### Which of the crystals that contain oxygen has the wanted mean nearest-neighbour distance

The task is to find, among 12 crystals that contain oxygen, one whose mean nearest-neighbour distance is 2.200 Å to within 0.020 Å. Each candidate is calculated separately with r2SCAN in VASP.

Below, each candidate is listed with its mean atomic mass, which is known beforehand.

\begin{tabular}{lrr}
\hline
candidate & structure & mean atomic mass (u) \\
\hline
MgZnGe2O6 & C2/c & 33.09 \\
ScTlCu2O4 & P-6m2 & 55.05 \\
GeSnO4 & R-3m & 42.56 \\
LaAgO3 & R-3c & 58.96 \\
KYSn2O6 & P4/mmm & 46.14 \\
InO & I4/mmm & 65.41 \\
AlInCu2O4 & C2/m & 41.61 \\
In2O3 & P3\_121 & 55.53 \\
TaPb2BiO6 & Amm2 & 90.03 \\
LaScB2O6 & R-3 & 30.15 \\
Ba3SeO2 & P-3m1 & 87.16 \\
Si3GeN4O2 & P1 & 24.49 \\
\hline
\end{tabular}

The choice is guided by earlier results for crystals that contain oxygen, in which a higher mean atomic mass mostly comes with a larger mean nearest-neighbour distance. The first candidate is MgZnGe2O6, with a mean nearest-neighbour distance of 1.802 Å. To bring the value up, we pick a crystal whose mean atomic mass is higher: In2O3, at 55.53 u. The result is 2.137 Å. A linear estimate based on the last two results points to a mean atomic mass of about 59.75 u. We take LaAgO3, whose mean atomic mass of 58.96 u is closest among those left, and get 2.165 Å. The value falls short of the target, which points to a crystal with a higher mean atomic mass. Ba3SeO2 has 87.16 u, and its calculation gives 2.894 Å. The linear estimate from the last two results is a mean atomic mass of about 60.31 u. Of the crystals left, InO, at 65.41 u, is nearest, and it gives 2.199 Å. This is the crystal we were looking for, so the search ends here.